# Determination of the strain along [111] under uniaxial stress that gave V3Ge (Pm-3n) the wanted volume per atom

The task was to find the strain along [111] under uniaxial stress at which the volume per atom of V3Ge (Pm-3n) reached 13.308 Å³, within 0.006 Å³. This was determined with r2SCAN calculations in VASP. Only the settings 0, +1, +2 and +3 % were available for runs.

The first run, at +1 %, gave 13.345 Å³. Because stretching a crystal usually gives it more volume, and because the value so far was too high, the search continued with 0 %. This run gave 13.309 Å³. This was within the tolerance, and the search ended after two runs.